We determine the pressure at which FeCuP (P-62m) has a volume per atom of 11.680 Å³. The tolerance is 0.020 Å³. Calculations use PBE as implemented in VASP. Calculations are available only at 0, 2, 4 and 6 GPa.

The first run, at 0 GPa, gives 11.992 Å³. The current result is too high. It is known that pressure lowers the volume per atom. This points to 2 GPa, which yields 11.835 Å³.

The last two runs define a straight line. This line meets the target at about 4.0 GPa. We use 4 GPa, the nearest available setting, and obtain 11.687 Å³. This agrees with the target within the tolerance, and the search ends.